The density of La3Si2 (P4/mbm) depends on the share of La replaced by Li. The setting at which it reaches 5.7 g/cm³, within 0.2 g/cm³, is located here by calculations with PBE in SIESTA 5.4.2. The available settings are restricted to 0, 16.7, 50, 83.3 and 100 %, and no intermediate values can be computed.

The first run, at 83.3 %, gives 2.7 g/cm³. Being too low, this value calls for a second run, since the direction of change cannot be inferred from one result. At 100 % the value is 1.6 g/cm³. Drawing a straight line through the two most recent results, one expects the target at roughly 38 %. At 50 %, the nearest setting to this, the value is 3.9 g/cm³. On a linear estimate from the preceding two runs, the target should be met near 11 %. The next run is at 16.7 %, the nearest setting available, and gives 4.9 g/cm³. Since the last result approached the target without reaching it, the setting is moved further on, to 0 %, yielding 5.6 g/cm³. It agrees with the target of 5.7 g/cm³ within the tolerance, which concludes the search.